Solution: the biaxial strain in the (100) plane needed for a given strain normal to the plane of Sn4Se5S3 (Cm)

The task is to find the biaxial strain in the (100) plane at which Sn4Se5S3 (Cm) has a strain normal to the plane of -1.368 %, to within 0.300 %. The strain normal to the plane is calculated with LDA in CP2K. The available settings are -2, -1, +1 and +2 %, and no other values can be run.

The first run, at -1 %, gives 1.297 %.

It is known that a crystal that is stretched in a plane usually gets thinner across it. Since the value so far is too high, this points the search toward +1 %, and that setting gives -1.378 %.

This is within the tolerance of the target, so the search ends here.

Interpolated between the runs, the value would equal -1.368 % at about +0.99 %.